Finding a crystal with the wanted formation energy among crystals of space group C2/m

The aim is to find, among 9 crystals of space group C2/m, one whose formation energy is -3.098 eV/atom to within 0.100 eV/atom. Each candidate is calculated in turn with PBEsol, using GPAW 26.7.0.

The mean atomic mass of each candidate is known beforehand and is shown below.

```
candidate  mean atomic mass (u)
Ti2FeS4                    40.0
TaP2                       81.0
Zr2TiNbO8                  37.6
TaMo5N6                    62.1
Sc2O3                      27.6
Ge3Te2Se                   92.0
RbK5Br6                    63.4
Cd3Os4Si3                 118.2
ZrMnAu                    114.4
```

Earlier results for crystals of space group C2/m show that those with a higher mean atomic mass mostly have a higher formation energy, which helps choose where to look next.

We start with Cd3Os4Si3, which gives a formation energy of 0.056 eV/atom. Being too high, this points towards a lower mean atomic mass. The candidate Ti2FeS4, with a mean atomic mass of 40.0 u, gives -1.271 eV/atom. The result is too high, so the next mean atomic mass should be lower. Sc2O3 has 27.6 u. It gives -3.567 eV/atom. Following a straight line through the two latest results, we aim for a mean atomic mass of about 30.1 u. That points to Zr2TiNbO8 (37.6 u), which gives -3.130 eV/atom. So this is the one, and no further candidates need checking.